Which of these 14 crystals that contain zinc has a mean nearest-neighbour distance of 2.8345 Å, within 0.0300 Å? We'll check them one by one, using PET-OMAD-S in UPET.

We don't have to calculate the mean atomic mass. It's already known for every candidate:

```json
[
  {"candidate": "TiZnRh2 (P4/mmm)", "mean atomic mass (u)": 80},
  {"candidate": "SrZn4S5 (R-3m)", "mean atomic mass (u)": 51},
  {"candidate": "MgZn4HgSe2S4 (Cm)", "mean atomic mass (u)": 64},
  {"candidate": "Zn4Te2SeS (P-42m)", "mean atomic mass (u)": 78},
  {"candidate": "MgZnMo2O8 (P2)", "mean atomic mass (u)": 34},
  {"candidate": "MgZn3O4 (Pm)", "mean atomic mass (u)": 36},
  {"candidate": "ZrZnN2 (P3m1)", "mean atomic mass (u)": 46},
  {"candidate": "ZnSnAsN (R3m)", "mean atomic mass (u)": 68},
  {"candidate": "MgZnO2 (P4/mmm)", "mean atomic mass (u)": 30},
  {"candidate": "ZnBeTeSe (P222_1)", "mean atomic mass (u)": 70},
  {"candidate": "ZnSnSbAs (R3m)", "mean atomic mass (u)": 95},
  {"candidate": "MgZnCd2 (Heusler)", "mean atomic mass (u)": 79},
  {"candidate": "Zn2Bi (P6_3/mmc)", "mean atomic mass (u)": 113},
  {"candidate": "HgZnTe2 (P6_3mc)", "mean atomic mass (u)": 130}
]
```

For crystals that contain zinc, a higher mean atomic mass mostly goes with a larger mean nearest-neighbour distance. That is what earlier results show. So it guides our choice. Start with TiZnRh2. It comes out at 2.6107 Å. Too low. So next we want a higher mean atomic mass. That's ZnSnSbAs, at 95 u. It gives 2.5812 Å. The result for ZnSnSbAs moved away from the target. That goes against the rule of thumb. So the mean atomic mass isn't all that counts. We keep going. Since we fell short, the next choice is Zn2Bi, with a higher mean atomic mass of 113 u. Its result is 2.8446 Å. This crystal fits. The search ends here.